**Searching copper interstitials in crystals that contain phosphorus for a given defect formation energy**

This page records a search among 10 copper interstitials in crystals that contain phosphorus for a defect formation energy of 2.31 eV (tolerance 0.02 eV). Each candidate was calculated individually with r2SCAN as implemented in the unnamed code.

The maximum shift of a host atom of each candidate is known from earlier calculations and is listed in the table below.

| candidate | crystal structure | defect | max. shift of a host atom (Å) |
|---|---|---|---|
| Ag10SbPS8 | Cm | Cu interstitial, cell of 41 atoms | 0.42 |
| Al5Ga2InAs2P6 | P1 | Cu interstitial, cell of 33 atoms | 0.12 |
| InP | zinc blende | Cu interstitial, cell of 33 atoms | 0.07 |
| Nb2AsP | Imm2 | Cu interstitial, cell of 37 atoms | 0.24 |
| BaSrCd4P4 | C2/m | Cu interstitial, cell of 31 atoms | 0.24 |
| Al4AsP3 | Amm2 | Cu interstitial, cell of 33 atoms | 0.06 |
| WP2 | C2/m | Cu interstitial, cell of 37 atoms | 0.27 |
| Ga2AsP | Pm | Cu interstitial, cell of 25 atoms | 0.05 |
| Al2GaAs2P | Cm | Cu interstitial, cell of 37 atoms | 0.09 |
| AlGa2In2P5 | Cm | Cu interstitial, cell of 31 atoms | 0.07 |

Among copper interstitials in crystals that contain phosphorus, a larger maximum shift of a host atom has in earlier results mostly gone together with a lower defect formation energy, and the search makes use of this. Starting with the Cu interstitial in Al2GaAs2P, the result is 2.24 eV. To raise the result, a candidate with a smaller maximum shift of a host atom is needed. The Cu interstitial in InP, at 0.07 Å, gives 2.03 eV. Against the rule of thumb, the Cu interstitial in InP takes the result further from the target. This indicates that the maximum shift of a host atom does not account for everything, and the search is continued. The next candidate is the Cu interstitial in Ga2AsP, selected for its smaller maximum shift of a host atom of 0.05 Å, since the previous value was too low. Its result is 2.30 eV. This crystal meets the target within the tolerance and is the one sought.